Goal: a Young's modulus of 218 GPa, within 8 GPa, among 9 crystals of space group I4/mmm. Method: PET-OMat-S in UPET, applied to one candidate after another. Previous calculations already give one property for each candidate. That property is the volume per atom. The table shows it.

```
candidate,volume per atom (Å³)
NbW4C5,10.71
ZrFe2Sn2,18.93
NiAgRu2,13.93
Al3Co4,12.19
LiHf2,20.71
Li2P2C,24.17
Mg2Ni4RhRuC2,11.81
AlCu8,12.06
Al4Co2RhRu,12.59
```

Among crystals of space group I4/mmm, a larger volume per atom mostly goes with a lower Young's modulus. Earlier results show this. It guides which candidate to try next.

The search begins with LiHf2, which gives 70 GPa. The result is too low. NiAgRu2 has a smaller volume per atom, namely 13.93 Å³. It comes out at 164 GPa. Too low. The next choice is Mg2Ni4RhRuC2, whose volume per atom is smaller, at 11.81 Å³. Its result is 221 GPa. This is the crystal we were looking for. Its result matches the target, 218 GPa.